This study searches for the strain along [001] under uniaxial stress that brings the volume per atom of PbS (rock salt) to 26.72 Å³, to within 0.03 Å³, using r2SCAN calculations in GPAW 26.7.0. Runs can be performed at 0, +0.8, +1.6 and +2.4 %, and at no settings in between.

We start at 0 %, where the calculation yields 26.56 Å³. At this point the result is too low. It is known that stretching a crystal usually gives it more volume. This points the search toward +1.6 %, where the value is 26.89 Å³. A straight line through the last two runs reaches the target at about +0.78 %. The nearest available setting is +0.8 %, which gives 26.73 Å³. That value is close enough to the target of 26.72 Å³, and no further runs are needed.